The biaxial strain in the (001) plane at which ZrPtSi (Pnma) attains a specified density

The density of ZrPtSi (Pnma) is to be brought to 10.634 g/cm³, within 0.020 g/cm³, by adjusting the biaxial strain in the (001) plane. All runs use PET-OMAD-S in UPET 0.3.1. Calculations are available only at the following settings: 0, +0.75, +1.5 and +2.25 %.

The run at 0 % returns 10.844 g/cm³. At this stage the result is too high. It is known that stretching a crystal usually lowers its density. The search therefore moves to +0.75 %, where the value is 10.742 g/cm³. On a linear estimate from the last two runs, about +1.54 % is required. The run at +1.5 %, closest to this, gives 10.641 g/cm³. With this result inside the tolerance, the search stops.